Selection of a crystal with a required density from crystals of four elements

The aim is to identify, among 10 crystals of four elements, one whose density equals 6.88 g/cm³ within 0.20 g/cm³. Each candidate is calculated separately in VASP using PBE.

The values of the mean atomic mass, known beforehand for all candidates, are given in the table below.

| candidate | mean atomic mass (u) |
|---|---|
| AlInB2N4 (P-4m2) | 27.4 |
| TiCo6Si3Ge3 (P3m1) | 54.1 |
| AlIn3As2P2 (Pm) | 72.9 |
| Al4SbP2N (P-4m2) | 38.2 |
| Cs2Ni2PdSe4 (C2/m) | 89.5 |
| MgPb2TeSe2 (Immm) | 120.7 |
| AlGaBP3 (C222_1) | 33.4 |
| AlGa2In2N5 (I-4m2) | 46.6 |
| LaNi2SiPb (I4mm) | 98.3 |
| Na3TaNb2O9 (P-3m1) | 38.6 |

Earlier results for crystals of four elements show that those with a higher mean atomic mass mostly have a higher density. This trend guides the choice of the next candidate.

The search begins with AlIn3As2P2, for which the calculated density is 4.59 g/cm³. With the value too low, MgPb2TeSe2 is chosen next for its higher mean atomic mass of 120.7 u. The calculation returns 6.98 g/cm³. The result is within the tolerance, and the search ends with this crystal.